Target: a volume per atom of 16.580 Å³ for TaWMo (P3m1), within 0.090 Å³. Setting varied: share of W replaced by Co. Method: MACE-MPA-0 in MACE 0.3.16. Only the settings 0, 33.3, 66.7 and 100 % can be used here, so any value in between has to be judged from these runs.

Starting at 100 %, we obtain 14.818 Å³. Starting from an extreme setting, the first result was too low. Settings on that side are exhausted by definition, so we move inward to 33.3 %. The result there is 16.140 Å³.

The last two runs suggest, by a straight line, a setting of about 11 %. At 0 %, the closest available, the result is 16.567 Å³. This is acceptably close to the target of 16.580 Å³, so the search is complete.

The runs described above are listed here in the order in which they were carried out.

```
share replaced (%)  volume per atom (Å³)
100                               14.818
33.3                              16.140
0                                 16.567
```